Screening of crystals that contain boron for a target longitudinal speed of sound

Calculations with PET-OMAD-S in UPET are performed on one candidate at a time to find which of 16 crystals that contain boron has a longitudinal speed of sound of 11.57 km/s, within 0.20 km/s.

Values of the mean nearest-neighbour distance are available from earlier calculations for all candidates and are collected in the table below.

```
candidate   structure  mean nearest-neighbour distance (Å)
ReB2         P6_3/mmc                               1.9547
V2W2BC3            Cm                               1.9962
Sc2ZrB6          R-3m                               2.0414
GaB4As5            Cm                               2.1050
Hf3TiB8        P6/mmm                               2.0053
B2PN             P3m1                               1.6842
In4B2Sb3P3       P3m1                               2.3841
CoB              Pnma                               1.9486
InBP2            P3m1                               2.1214
HfV2B6           R-3m                               1.9383
Ti2TaB6          R-3m                               1.9558
GaBP2            P3m1                               2.0720
Hf2VB6           R-3m                               1.9792
NiW2B2           Immm                               2.0837
B4PN3           P-43m                               1.6631
Al2Ga3BN6        P3m1                               1.8255
```

In earlier results for crystals that contain boron, crystals with a larger mean nearest-neighbour distance were mostly found to have a lower longitudinal speed of sound, and this was taken into account in choosing the next candidate.

The search is begun with V2W2BC3, giving 6.53 km/s. To raise the result, a crystal with a smaller mean nearest-neighbour distance is selected: B4PN3 (1.6631 Å). Its calculation yields 13.47 km/s. From a straight line through the last two points, the target is expected near a mean nearest-neighbour distance of 1.7543 Å. Among those remaining, B2PN (1.6842 Å) is nearest, and its calculation gives 11.59 km/s. The target of 11.57 km/s is reached within the tolerance, and the search was completed after three runs with this crystal.